The thickness of a hydrogen-capped film with (001) faces is varied until the ionisation energy of Si (diamond) comes to 5.225 eV, within 0.030 eV. The runs use optB86b-vdW in VASP. The structures were relaxed with a different method, PBE, before these calculations. A run can be set up at 5.5, 9.6, 13.7 and 17.8 Å, but not at any other setting.

The search starts at 17.8 Å. The result is 4.998 eV.

An end setting was tried first, and the value it gave lies below the target. The remaining candidates are therefore all on one side. 13.7 Å is next and yields 5.069 eV.

The direction was right, but the step was too short. Going further to 5.5 Å gives 5.522 eV.

The target lies between the results at 5.5 Å and 13.7 Å, so the next run is at 9.6 Å, between them. It gives 5.241 eV.

This is within the tolerance, and the search ends after four runs.